# Target volume per atom of GdRu2 (cubic Laves) reached through the biaxial strain in the (001) plane

For GdRu2 (cubic Laves), the biaxial strain in the (001) plane giving a volume per atom of 17.052 Å³ (within 0.010 Å³) is determined by a series of LDA runs in VASP. Calculations are available for -2.4, -1.2, 0, +1.2 and +2.4 % only.

The first calculation, at 0 %, results in 16.983 Å³. It is known that stretching a crystal usually gives it more volume. As the current value is too low, +2.4 % is run next and gives 17.140 Å³. The target is estimated at about +1.1 % by a straight line through the last two points. A run at +1.2 %, the nearest available setting, gives 17.056 Å³. With this, the tolerance is satisfied. In total, three runs were made.